### Finding a minimum direct gap match among crystals that contain niobium

Goal: among 11 crystals that contain niobium, find one with a minimum direct gap of 1.7 eV, within 0.1 eV. Minimum direct gap is calculated one candidate at a time with r2SCAN in VASP. Before this step, each structure was relaxed with LDA.

The table lists the known mean atomic mass of each candidate.

| candidate | structure | mean atomic mass (u) |
|---|---|---|
| NbAlPb2O6 | Pmm2 | 63 |
| NbAlO4 | P-4m2 | 31 |
| Hf2NbIrO8 | Cmm2 | 64 |
| NaNbO3 | Pna2_1 | 33 |
| LuNbO4 | P-4m2 | 55 |
| YNbSiGeS8 | I-4m2 | 45 |
| NbBO4 | I4_1/amd | 28 |
| LuHf2NbO8 | Cmm2 | 63 |
| Cs2Nb2I3Br3 | Amm2 | 107 |
| TaNbIn2O8 | I-4m2 | 53 |
| Nb3Al3N8 | P-6 | 34 |

Earlier results for crystals that contain niobium show that a higher mean atomic mass mostly comes with a smaller minimum direct gap. This guides the choice of candidate.

Starting with TaNbIn2O8, the minimum direct gap comes out as 3.1 eV. Result too high. Next candidate Hf2NbIrO8, mean atomic mass 64 u, higher than before. Result 1.0 eV. This lies below the target. A crystal with a lower mean atomic mass is tried next: LuNbO4, at 55 u. The result is 2.6 eV. The result is above target, so NbAlPb2O6, with a higher mean atomic mass of 63 u, is next. It gives 1.7 eV. Result for NbAlPb2O6, 1.7 eV, satisfies the target of 1.7 eV after four runs.